Which of 9 sheets that contain tellurium has an electron affinity of 4.22 eV, within 0.03 eV? Candidates are calculated one at a time with HSEsol in VASP. All crystal structures had previously been relaxed using rev-vdW-DF2. Earlier calculations provide the band gap for every candidate. The following table collects these values.

```
candidate	form	band gap (eV)
PbSb2Te4	parallel, Te over a deeper Te	0.614
SnSb2Te4	2 layers	0.522
SnTe	3 layers	0.152
CrGeTe3	2 layers	0.931
Mo2Te3Se	2 layers	1.331
GeSnSb4Te8	single layer	0.809
GeBi2Te4	2 layers	0.983
WTe2	2 layers	1.446
MoTe2	2 layers	1.443
```

The choice of candidates is guided by earlier results for sheets that contain tellurium. In these, the electron affinity is mostly smaller when the band gap is larger. The first calculation, for Mo2Te3Se, gives 3.67 eV. The value lies below the target. The next choice is SnSb2Te4, with a smaller band gap of 0.522 eV. It gives 4.44 eV. A linear estimate from the last two results places the target near a band gap of 0.753 eV. The closest remaining candidate is GeSnSb4Te8, at 0.809 eV, which gives 4.25 eV. This crystal meets the target within the tolerance. The search is complete.